The search covers 11 films with (100) faces that contain oxygen, looking for one with a work function of 5.1 eV, within 0.1 eV. Each candidate is calculated separately with LDA in VASP. The following table lists the mean nearest-neighbour distance of the candidates, known from earlier calculations.

```
candidate        crystal structure                     film  mean nearest-neighbour distance (Å)
V5S2O8(100)                      –   11 Å, S at the surface                               1.8837
Bi2TeO2(100)                I4/mmm                    5.9 Å                               2.4231
MoSnO4(100)                   Cmmm                    9.9 Å                               1.9833
SiPbO4(100)                 Pmn2_1                    4.5 Å                               1.8186
VO2(100)                    rutile                    6.8 Å                               1.7995
Li3AlMo2O6(100)               C2/m                   13.5 Å                               1.9321
V5Se2O8(100)                     –  11 Å, Se at the surface                               1.9019
LaRhO3(100)                   Pnma                    5.7 Å                               2.0436
TiWO4(100)                   I-4m2                    3.9 Å                               1.8478
NbWO4(100)                    Cmmm                   10.4 Å                               1.9491
Ca2CuCl2O2(100)             I4/mmm                    5.7 Å                               2.2606
```

Within films with (100) faces that contain oxygen, earlier results link a larger mean nearest-neighbour distance to a smaller work function in most cases. That link steers the choice.

First up is NbWO4(100), which gives 4.8 eV. Since the result is too low, the search turns to V5S2O8(100), whose mean nearest-neighbour distance is smaller at 1.8837 Å. Its result is 5.8 eV. A linear estimate from the last two results points to a mean nearest-neighbour distance near 1.9295 Å. The closest remaining candidate is Li3AlMo2O6(100), with 1.9321 Å, and its result is 4.3 eV. A straight line through the last two results puts the target at a mean nearest-neighbour distance of about 1.9063 Å. Of the crystals left, V5Se2O8(100) comes nearest, at 1.9019 Å, and gives 5.1 eV. That matches the target of 5.1 eV within the tolerance, so the search ends with this crystal.